## Searching crystals of space group P3m1 for a target elastic constant C12

Which of 9 crystals of space group P3m1 has an elastic constant C12 of 37 GPa, within 5 GPa? We calculated the elastic constant C12 for one candidate at a time with PBEsol in the unnamed code.

The mean nearest-neighbour distance of each candidate is already known from earlier calculations:

```
candidate,mean nearest-neighbour distance (Å)
HfNbW2N4,2.1505
MgCd5Se3S3,2.5434
Ga6SbP5,2.3782
AlIn3N4,2.0500
SiGe7,2.4286
Al2GaB3Sb6,2.3940
NiCuRu,2.5020
Y3Sc2InSb6,2.9727
AlGa5SbP5,2.3810
```

The choice is guided by earlier results for crystals of space group P3m1: in these, a larger mean nearest-neighbour distance usually comes with a lower elastic constant C12. First up is Al2GaB3Sb6: its elastic constant C12 comes out at 44 GPa. Too high. A larger mean nearest-neighbour distance should help, so SiGe7 (2.4286 Å) comes next, giving 40 GPa. This meets the target of 37 GPa, so it is the crystal in question.